**Control of volume per atom in FeCoNiPt (Pmmm) by biaxial strain in the (001) plane**

We determine, with PBE calculations in VASP, the biaxial strain in the (001) plane that brings the volume per atom of FeCoNiPt (Pmmm) to 12.589 Å³ within 0.030 Å³. Calculations are available only at -2, -1, 0, +1 and +2 %.

The search begins at 0 %, with a result of 12.452 Å³. It is known that stretching a crystal usually gives it more volume. With the value so far too low, the search moves to +2 %, which yields 12.703 Å³. From a linear estimate through the last two points, the target lies at about +1.1 %. The run at the nearest available setting, +1 %, gives 12.578 Å³. This run is within the tolerance, and the search concludes after three runs.